## Finding the pressure that gives Sr3SbN (Pm-3m) a chosen lattice parameter a

Using PBEsol in VASP 6.6.1, we look for the pressure that brings the lattice parameter a of Sr3SbN (Pm-3m) to 5.140 Å, within 0.005 Å. Calculations are available at 0, 1, 2 and 3 GPa and at no other settings.

As a starting point, we take 2 GPa. The result is 5.080 Å.

At this point the value is too low. It is known that pressure usually shortens the lattice parameters, so the search moves to 1 GPa. The result there is 5.110 Å.

A linear estimate from the last two runs puts the target near 0.0 GPa. The nearest setting we can use is 0 GPa. It gives 5.142 Å.

This meets the tolerance, and the search finishes.